## Matching a target Debye temperature within crystals that contain indium

We screened 14 crystals that contain indium for a Debye temperature of 221.0 K, within 10.0 K, by calculating one candidate at a time with MACE-MPA-0 in MACE 0.3.16. The previously known mean atomic mass of the candidates is tabulated below.

\begin{tabular}{lrr}
\hline
candidate & structure & mean atomic mass (u) \\
\hline
VIn3O6 & R3 & 49.1 \\
ScInFeS4 & Imma & 49.1 \\
Al2In5Sb7 & R3m & 105.7 \\
Ga3InAs4 & P-43m & 78.0 \\
In6Sb5N & P31m & 109.3 \\
AlInCu2O4 & P2/m & 41.6 \\
GaInSb2 & P4/mmm & 107.0 \\
La2ScInO6 & R3 & 53.4 \\
Ga3In5Pd4 & P-43m & 100.7 \\
LiInSn & half-Heusler & 80.2 \\
Al4In2As3N3 & Cm & 50.4 \\
Sc3Al2InN6 & C2/m & 32.3 \\
In3As2P & P3m1 & 87.5 \\
In2BAsP2 & Imm2 & 62.9 \\
\hline
\end{tabular}

For crystals that contain indium, earlier results indicated that the Debye temperature was mostly lower when the mean atomic mass was higher. The choice of candidates followed this trend.

1. The calculation for Al4In2As3N3, the first candidate, yielded 351.1 K.
2. To lower the result, we selected Ga3InAs4, whose mean atomic mass of 78.0 u was higher, and obtained 252.2 K.
3. A linear estimate based on the last two results gave a mean atomic mass of about 86.7 u. The candidate In3As2P, with 87.5 u, was closest and resulted in 231.5 K.
4. From a straight line through the two latest results, the target was expected near a mean atomic mass of 92.3 u. We therefore calculated Ga3In5Pd4, with 100.7 u, and obtained 176.2 K.

The interval from 87.5 u to 100.7 u in mean atomic mass was indicated by the results and the search rule as the location of the wanted crystal. No untried candidate lay within it, so the search was closed. The closest computed value was that of In3As2P, 231.5 K.